### The maximum zone-centre phonon frequency without LO shift across crystals that contain caesium: a search for one value

Which of 12 crystals that contain caesium has a maximum zone-centre phonon frequency without LO shift of 159 cm⁻¹, within 20 cm⁻¹? We calculate the maximum zone-centre phonon frequency without LO shift with PET-MAD-S 1.6 in UPET 0.3.1, one candidate at a time.

Earlier calculations give the mean nearest-neighbour distance of each candidate:

```
candidate   structure  mean nearest-neighbour distance (Å)
Cs3RbCl4        Im-3m                                 3.55
Cs2NaI3         P-3m1                                 3.57
CsI         CsCl type                                 3.98
Cs2ScCuI6       Fm-3m                                 3.13
CsBr        CsCl type                                 3.75
CsZrCuN2        P-4m2                                 2.33
CsAu2Cl3         Cmcm                                 2.68
CsSr2AsI2       P-6m2                                 3.38
CsNaGeCl6       F-43m                                 2.52
CsW2C6          Fd-3m                                 2.26
CsKScAgCl6     P4/nmm                                 2.73
Cs3RbF4         Im-3m                                 3.11
```

For crystals that contain caesium, earlier results link a larger mean nearest-neighbour distance to a lower maximum zone-centre phonon frequency without LO shift in most cases. We let this steer the search. We start with CsBr, whose maximum zone-centre phonon frequency without LO shift comes out at 70 cm⁻¹. That is too low, so we turn to a crystal with a smaller mean nearest-neighbour distance: Cs3RbCl4, with 3.55 Å. It gives 128 cm⁻¹. A linear estimate from the last two results points to a mean nearest-neighbour distance of about 3.44 Å. We take CsSr2AsI2, at 3.38 Å the closest remaining candidate, and obtain 166 cm⁻¹. This is the crystal we are looking for, so the search stops here.